Calculations with PET-OMat-S in UPET 0.3.1 determine the elastic constant C33 of 10 crystals of the WC type, one at a time, until one comes to 298 GPa, within 20 GPa. The following values of formation energy come from earlier calculations on the candidates.

\begin{tabular}{lr}
\hline
candidate & formation energy (eV/atom) \\
\hline
NiAg & 0.28 \\
WN & -0.21 \\
NbP & -0.99 \\
TaN & -1.20 \\
NbN & -1.15 \\
MoP & -0.68 \\
VN & -1.23 \\
CoCu & 0.15 \\
FePd & 0.00 \\
HfV & 0.38 \\
\hline
\end{tabular}

For crystals of the WC type, earlier results link the formation energy to the elastic constant C33: where the formation energy is higher, the elastic constant C33 is mostly lower. The choice of candidates follows this.

The search starts with TaN, which gives 771 GPa.

The target lies below this value, so FePd, at a higher formation energy of 0.00 eV/atom, is calculated next: 295 GPa.

The search ends with this crystal, which meets the target of 298 GPa after two runs.